### Picking a candidate from crystals that contain germanium with a given maximum zone-centre phonon frequency without LO shift

The question is which of 10 crystals that contain germanium has a maximum zone-centre phonon frequency without LO shift of 254 cm⁻¹, within 20 cm⁻¹. The maximum zone-centre phonon frequency without LO shift is calculated with MACE-MPA-0 in MACE, one candidate at a time.

For each candidate the mean atomic mass is already available:

```
candidate  structure  mean atomic mass (u)
GeSn6C5         P31m                 70.41
SiGePbN4          Pm                 51.99
MgGeS3           R-3                 38.62
Si14GeSn       P-42m                 36.53
HfSi2GeO8      I-4m2                 36.27
In6GeS         P-6m2                 99.20
MgGePN          P3m1                 35.48
Si7Ge3           R3m                 41.45
Co4SiGe3          R3                 60.21
Si5GeC4        I-4m2                 26.11
```

Looking at earlier results for crystals that contain germanium, the ones with a higher mean atomic mass mostly show a lower maximum zone-centre phonon frequency without LO shift, so the mean atomic mass serves as a guide in the choice.

The first candidate is Si5GeC4, and its maximum zone-centre phonon frequency without LO shift comes out at 806 cm⁻¹. To bring the value down, the next candidate needs a higher mean atomic mass. That is GeSn6C5, with 70.41 u, which gives 486 cm⁻¹. Too high. A higher mean atomic mass should help, so In6GeS is next, with a mean atomic mass of 99.20 u, and it gives 248 cm⁻¹. So this crystal is the one, found after three runs.